Which of these 12 crystals of four elements has a band gap of 1.0 eV, within 0.1 eV? We find out by calculating band gap for one candidate after another with PBE+D3 in CP2K 2026.2. Before any of this, the crystal structures were relaxed using r2SCAN.

For guidance, this is the known mean atomic mass of each candidate:

```
candidate,structure,mean atomic mass (u)
Cd2Hg2Te3Se,R3m,136
CdGe2SnO7,C2,44
AlGa2In3As6,P1,80
K2TeOF4,Cmcm,37
Zn2SiSnN4,Pc,42
KNa2BN2,I4/mmm,21
KAg2BN2,I4/mmm,49
Mg3Zn2CdO6,P31m,34
KAu2BN2,I4/mmm,79
MgZnAl4O8,Cm,23
Al3Ga2InAs6,P1,65
Al2GaSb2As,Imm2,74
```

Looking at earlier results for crystals of four elements, we see that a higher mean atomic mass usually comes with a smaller band gap. That tells us where to look.

1. We start with AlGa2In3As6, and its band gap comes out at 0.2 eV.
2. Since the result is below the target, we pick Al3Ga2InAs6 with its lower mean atomic mass of 65 u. That gives 1.0 eV.

So this is the crystal we were looking for.